## Searching among crystals that contain aluminium for a target transverse speed of sound

Which of 13 crystals that contain aluminium has a transverse speed of sound of 3.08 km/s, within 0.10 km/s, is settled here by calculating the candidates one after another with r2SCAN in the unnamed code.

The following table gives the known mean atomic mass of every candidate.

```
candidate           mean atomic mass (u)
Y3AlN4 (R-3m)                      43.72
Al3Cu (C2/m)                       36.12
AlRh (R-3m)                        64.95
AlGaCu2O4 (P-3m1)                  35.97
Ti3AlC2 (P6_3/mmc)                 32.43
AlAs (wurtzite)                    50.95
AlAg (WC type)                     67.43
AlCuRh2 (Pmm2)                     74.09
YAlGaInO6 (R3)                     39.64
NbAl5Ni2 (I4/mmm)                  43.15
Zr2AlC (P6_3/mmc)                  55.36
Al3Rh (Cu3Au type)                 45.96
Al2SiO5 (Cmcm)                     20.26
```

Earlier results for crystals that contain aluminium show that those with a higher mean atomic mass mostly have a lower transverse speed of sound. This guides the choice among the candidates. The first candidate is AlGaCu2O4, with a transverse speed of sound of 3.64 km/s. Too high a result points to a higher mean atomic mass, and Y3AlN4, at 43.72 u, is calculated next, yielding 4.12 km/s. Against the rule of thumb, Y3AlN4 lands further from the target, which shows that mean atomic mass alone does not decide the outcome. The search goes on. To bring the value down, the next candidate is Zr2AlC, whose mean atomic mass is higher at 55.36 u. The result is 4.32 km/s. Moving away from the target, the result for Zr2AlC runs against the rule of thumb, and mean atomic mass evidently is not all that counts. The search goes on. With the value too high, AlCuRh2 follows, having a higher mean atomic mass of 74.09 u. It gives 3.04 km/s. Since the result is close enough to the target of 3.08 km/s, this is the crystal sought, found after four runs.